This page tracks a search: what pressure brings the volume per atom of TlBi (CsCl type) to 29.5 Å³, to within 0.1 Å³? The calculations use revPBE+D3(BJ) in VASP 6.6.1. We pick the answer from 0, 0.5, 1 and 1.5 GPa, because those are the only settings we can run.

The first run, at 1 GPa, gives 28.9 Å³.

So far the result is too low. We know that pressure lowers the volume per atom, so the next run uses 0 GPa and gives 29.5 Å³. With this result inside the tolerance, the search is complete.